To find the pressure that gives HgPbTe2 (R-3m) a density of 8.93 g/cm³ (within 0.03 g/cm³), we ran a series of r2SCAN calculations in VASP. Keep in mind that the calculations are available at 0, 1, 2 and 3 GPa and at no other settings.

At 0 GPa, the result is 8.76 g/cm³. The current value is too low, and pressure raises the density. This points to 2 GPa as the next setting. The run gives 9.11 g/cm³. Drawing a straight line through the last two results, the target falls at about 1.0 GPa. The nearest setting we can use is 1 GPa. It gives 8.94 g/cm³. This falls inside the tolerance, so no further runs are needed. In total the search took three runs.